The question was at which pressure the lattice parameter a of YGeSbS4 (I-4m2) reached 5.3417 Å, within 0.0030 Å. I answered it with calculations using LDA in CP2K 2026.2. Runs were possible at 0, 1, 2 and 3 GPa and at no other settings.

The starting point was 0 GPa, and the run there gave 5.3845 Å. The result so far was too high, and pressure usually shortens the lattice parameters. That pointed to 2 GPa as the next setting, which gave 5.3412 Å. That was within the tolerance of the target, so the search stopped there.